The question for TaMoC2 (R-3m) is at which biaxial strain in the (10-10) plane its volume per atom reaches 10.89 Å³, within 0.02 Å³. We answer it with PBEsol calculations in the unnamed plane-wave code. Only the settings 0, +1.2, +2.4 and +3.6 % are available for runs.

Our first calculation was done at +1.2 %. It gives 10.72 Å³. Our current value was too low. Physics helps here: stretching a crystal usually gives it more volume. That fixes the side of the next setting, +2.4 %, and the run there gave 10.88 Å³. The value is within the tolerance, and we stopped the search at this point, after two runs in total.